The thickness of a film with (11-20) faces at which FePd (R-3m) has a surface energy of 2.09 J/m² (tolerance 0.01 J/m²) is determined from a series of SevenNet-0 calculations with SevenNet 0.13.0. Calculations are available only at 5.4, 6.8, 8.1 and 9.5 Å.

At 8.1 Å, the calculation yields 1.94 J/m².

The result lies below the target. To find out which way the value moves, a run at 5.4 Å is made, giving 2.09 J/m².

This is within the tolerance of the target, and the search ends.